At which share of Zn replaced by Cd does the band gap of MgZn5O6 (C2) reach 1.02 eV? We allow a tolerance of 0.04 eV and find the answer with PBEsol calculations in VASP. Before we look for an answer, keep in mind that calculations can only be run at a fixed set of settings, namely 0, 20, 60 and 80 %.

Our first calculation is at 60 %, and the result is 0.28 eV. So far the value is too low. To learn which way to move, we need a second point, and we take it at 20 %. The result is 0.70 eV. We are closer now, though not yet there. Continuing the same way to 0 % gives 1.00 eV. This is within the tolerance, so we stop. In total the search needed three runs.